**Locating a target uniaxial stress for HfSeS (R3m) by scanning the strain along [1-100] under uniaxial stress**

Using VASP at the r2SCAN+D3(BJ) level, we search for the strain along [1-100] under uniaxial stress that brings the uniaxial stress of HfSeS (R3m) to -3.04 GPa within 0.30 GPa. Runs are available at -2.4, -1.2, +1.2 and +2.4 % and at no intermediate values.

At +1.2 %, the initial calculation yields 1.56 GPa.

At this stage the result is too high. It is known that more stretching needs more tensile stress. The search therefore moves to -2.4 %, which yields -3.10 GPa.

Agreement with the target of -3.04 GPa is within the tolerance, which concludes the search after two runs.

The interpolated setting for exactly -3.04 GPa is about -2.35 %.